From a pool of 11 crystals that contain arsenic, one candidate at a time is calculated with PBEsol in VASP, with the goal of finding a c-axis lattice thermal conductivity at 300 K of 44 W/(m K) to within 7 W/(m K).

For each candidate, the transverse speed of sound is already available from earlier calculations and is reported below.

```
candidate	structure	transverse speed of sound (km/s)
CaCd2As2	P-3m1	2.3
Al3Ga3AsP5	P3m1	3.7
BAs	wurtzite	5.0
Al4As3P	I-42m	3.5
BaMg2As2	P-3m1	2.9
AlTlAsP	R3m	2.4
Al6SbAs3P2	P3m1	3.3
B2SbAs	R3m	4.2
In2AsP	P-4m2	2.3
AlGaSbAs	R3m	2.6
MgSiAs2	I-42d	2.7
```

The choice of candidates is guided by the observation, from earlier results for crystals that contain arsenic, that a higher transverse speed of sound tends to coincide with a higher c-axis lattice thermal conductivity at 300 K. The initial calculation, for AlTlAsP, returns a c-axis lattice thermal conductivity at 300 K of 12 W/(m K). As this falls short of the target, a crystal with a higher transverse speed of sound is chosen next: AlGaSbAs, with 2.6 km/s, which gives 23 W/(m K). The last two results, joined by a straight line, point to a transverse speed of sound of about 3.0 km/s. Among the candidates left, BaMg2As2 is nearest, with 2.9 km/s, and gives 5 W/(m K). With BaMg2As2, the result diverges from the target despite the rule of thumb, suggesting that factors other than the transverse speed of sound also play a role. The search goes on. With the value too low, a higher transverse speed of sound is sought, and Al6SbAs3P2 (3.3 km/s) is selected. It returns 12 W/(m K). Since the result lies below the target, the next candidate should have a higher transverse speed of sound. The choice is Al4As3P (3.5 km/s), giving 41 W/(m K). This crystal therefore meets the criterion of 44 W/(m K), and the search concludes after five runs.